To find a crystal among 14 crystals that contain indium whose band gap equals 1.423 eV within 0.100 eV, we calculated the band gap candidate by candidate using vdW-DF-cx in SIESTA. Prior to these calculations, the crystal structures were relaxed with r2SCAN.

The table below gives the known mean atomic mass for every candidate.

```
candidate    structure  mean atomic mass (u)
TaNb2In           P2/m                120.40
AlGaIn2AsP3         Cm                 61.77
LuInN2          P4/mmm                 79.45
LaYIn2O6        P4/mmm                 55.35
Al3InN4             Cm                 31.47
InNi2         P6_3/mmc                 77.40
Sc3Al2InN6          Cm                 32.31
ScInC3N6            Cm                 25.44
Y2Sc2InN5         Immm                 45.26
Sc3AlIn2N6          Cm                 39.63
AlIn2BiAs2          Cm                102.57
In3Ag5            Amm2                110.48
Al2GaInO6           R3                 33.45
InCu3Ag2Sn2         Pm                 94.83
```

For crystals that contain indium, a higher mean atomic mass has mostly been found alongside a smaller band gap in earlier results, which informed the order in which candidates were examined.

The initial calculation, for AlGaIn2AsP3, gives 0.886 eV. This is below the target, so we turned to a crystal with a lower mean atomic mass, namely Y2Sc2InN5 (45.26 u), which gives 0.536 eV. Against the rule of thumb, Y2Sc2InN5 yields a value further from the target, so the mean atomic mass alone cannot account for the trend. We continued with the candidates still left. As the value lies below the target, the search continued with ScInC3N6, which has a lower mean atomic mass of 25.44 u and gives 1.375 eV. The crystal thus meets the target of 1.423 eV within the tolerance and is the one the search was aimed at.